We search 11 crystals of four elements for one with a maximum zone-centre phonon frequency without LO shift of 438.3 cm⁻¹, within 20.0 cm⁻¹. Each candidate is calculated in turn with PET-OMat-S+D3(BJ) in UPET. For each candidate the volume per atom is already known from earlier calculations:

```
candidate,structure,volume per atom (Å³)
ZrHf3SeS7,Cm,22.0
Sc2In2BN5,Cm,12.2
ScSb3Te3Se3,R3m,28.2
Al3Ga2As3P2,Imm2,21.7
Mo2TeSe2S,Pm,20.3
TiZnWO6,Cm,12.0
Sb4Te3Se2S,Cm,28.5
Cd3TeSeS,P3m1,29.4
Zn3HgSeS3,Pm,21.7
WMoTeSe3,P3m1,20.9
BiSbS2I2,Pmn2_1,29.3
```

Earlier work on crystals of four elements shows that their maximum zone-centre phonon frequencies without LO shift mostly fall as their volumes per atom grow, so the volume per atom of a candidate is a fair guide to its maximum zone-centre phonon frequency without LO shift.

Our first choice is Sb4Te3Se2S, with a result of 210.7 cm⁻¹. Since the value is too low, we move to ZrHf3SeS7, which has a smaller volume per atom (22.0 Å³). The result is 336.7 cm⁻¹. That falls short. A crystal with a smaller volume per atom is next, namely Mo2TeSe2S at 20.3 Å³, giving 429.1 cm⁻¹. This crystal meets the target of 438.3 cm⁻¹, so the search stops after three runs.